Selection among crystals that contain magnesium of a crystal with a prescribed band gap

The following question is considered: which of 11 crystals that contain magnesium has a band gap of 1.33 eV, within 0.20 eV? The band gap is obtained with PBE0 in VASP, one candidate after another. The geometries had been obtained in advance by relaxation with PBEsol. Values of the mean atomic mass, known beforehand for every candidate, are collected in the following table.

```
candidate,mean atomic mass (u)
Mg2ZrTiO6 (P4/mmm),28
MgSn2Br6 (P-31m),82
Mg2Cd2TeSe3 (R3m),80
MgTiO3 (R-3),24
Mg4Te2SeS (Amm2),58
MgSc2S4 (spinel),35
MgSiAs2 (I-42d),51
Mg2Zn2TeSe3 (R3m),68
MgZnSe2 (Pca2_1),62
Mg4HfSiO8 (F-43m),31
Mg2Hg2TeSe3 (R3m),102
```

Among crystals that contain magnesium, earlier results indicate that the band gap is mostly smaller where the mean atomic mass is higher. The candidates are selected with this in mind.

As the first candidate, Mg2Zn2TeSe3 is taken. Its band gap comes out as 2.18 eV. Since the value exceeds the target, a candidate with a higher mean atomic mass is chosen, namely MgSn2Br6 (82 u). The calculation yields 3.16 eV. The calculation for MgSn2Br6 leads away from the target, contrary to the rule of thumb. Other factors besides the mean atomic mass must be involved, and the search is resumed. To lower the result, a crystal with a higher mean atomic mass is required, and Mg2Hg2TeSe3, with 102 u, is selected. It gives 1.47 eV. Since this value lies within the tolerance, the crystal is identified as the one that was sought, three runs having been made in all.